PET-OMAD-S calculations with UPET 0.3.1 locate the biaxial strain in the (10-10) plane giving Ta2NbN3 (P-6) an in-plane stress of 5.0 GPa (tolerance 0.6 GPa). The accessible settings are restricted to -1, -0.5, +0.5 and +1 %.

The run at −1 % returns −5.7 GPa. Because more stretching needs more tensile stress, a value that is too low points to −0.5 %. It gives −2.8 GPa. From a straight line through the last two points, the target lies near +0.84 %. The run at +1 %, closest to it, yields 5.3 GPa. With this result within tolerance, the search for 5.0 GPa ends.

Runs are summarized below in the sequence in which they were carried out.

| strain (%) | in-plane stress (GPa) |
|---|---|
| −1 | −5.7 |
| −0.5 | −2.8 |
| 1 | 5.3 |